**Which pressure gives La2TeS2 (I4/mmm) the density I want**

The question here is which pressure gives La2TeS2 (I4/mmm) a density of 5.8 g/cm³, within 0.1 g/cm³. I calculated it with PBEsol in Quantum ESPRESSO. I have 0, 2, 4 and 6 GPa to choose from when setting up runs, and nothing in between.

Starting at 0 GPa, I get 5.4 g/cm³. The result so far is too low. Since pressure raises the density, I moved to 2 GPa, which gives 5.6 g/cm³. A straight line through the last two runs reaches the target at about 4.0 GPa. The nearest setting available is 4 GPa, which gives 5.8 g/cm³. This lies within the tolerance, which ends the search after three runs.